La2SO2 (P-3m1): choice of pressure for a target longitudinal speed of sound

The target is a longitudinal speed of sound of 6.2 km/s for La2SO2 (P-3m1), with a tolerance of 0.1 km/s. The setting varied is pressure. Each run is a PBEsol calculation in VASP. Only 0, 4, 8 and 16 GPa can be used as settings.

The search starts at 4 GPa. The result there is 5.7 km/s. This falls short of the target. To learn which way the value moves, the next run is at 0 GPa. The result is 5.5 km/s. A linear estimate from the last two runs puts the target near 14.0 GPa. The run is made at 16 GPa, the closest available setting. The result is 6.2 km/s. This lies close enough to the target of 6.2 km/s. The search stops after three runs.